Here we look for a shear strain between [100] and [010] that brings the mean nearest-neighbour distance of TaVO5 (P2_1/m) to 1.7843 Å. The tolerance is 0.0004 Å. The runs use PET-OMAD-S in UPET 0.3.1. Only a fixed set of settings can be run: 0, +2.25, +4.5 and +6.75 %.

Our first setting is 0 %. It gives 1.7960 Å. The first run sat at one end of the settings, and the value was too high. There is nowhere to go but the other way. So the next run uses +2.25 %, which gives 1.7843 Å. Good, that is within the tolerance. No more runs are needed.